Calculations with HSE06@PBE in GPAW are used to find the biaxial strain in the (001) plane at which the minimum direct gap of AlGaN2O8 (C2) equals 6.19 eV to within 0.01 eV. Before these calculations, all structures were relaxed with PBE. Within this work, runs are possible at -1.6, -0.8, 0, +0.8 and +1.6 % and at no other settings.

The first run, at +0.8 %, gives 6.23 eV. The value is too high. Which way to move is not yet known from one run, so 0 % is tried next and gives 6.27 eV. Drawing a straight line through the last two results puts the target at about +1.60 %, so the next run is at +1.6 %, the nearest setting available. It gives 6.19 eV. The tolerance is satisfied at this point, which concludes the search.